One at a time, 10 crystals that contain cadmium are examined with LDA in VASP 6.6.1 to find a crystal whose effective electron mass comes to 0.65 mₑ, within 0.01 mₑ. Each candidate's band gap is known from earlier work of this kind and is shown in the following table.

```
candidate           band gap (eV)
CdSe (zinc blende)          0.418
Zn2Cd4Te4SeS (C2)           0.527
CdSe (wurtzite)             0.474
TiCdN2 (I-42d)              1.704
Zn5CdTe2Se3S (Cm)           0.803
Y2CdSe4 (spinel)            0.387
Be2Cd2HgTe5 (R3m)           0.534
Zn5CdSe3S3 (Cm)             1.041
Cs2Cd2Sb2SeS5 (Cm)          1.076
Mg3Cd4HgS8 (Pm)             1.241
```

Earlier results for crystals that contain cadmium show that those with a larger band gap mostly also have a larger effective electron mass, and this guides the choice among the candidates.

The first calculation, for Zn5CdTe2Se3S, yields 0.09 mₑ.

Too low, then. Moving to a larger band gap leads to TiCdN2 (1.704 eV), for which the calculation returns 0.65 mₑ.

With this value close to 0.65 mₑ, the search has found its crystal after two runs.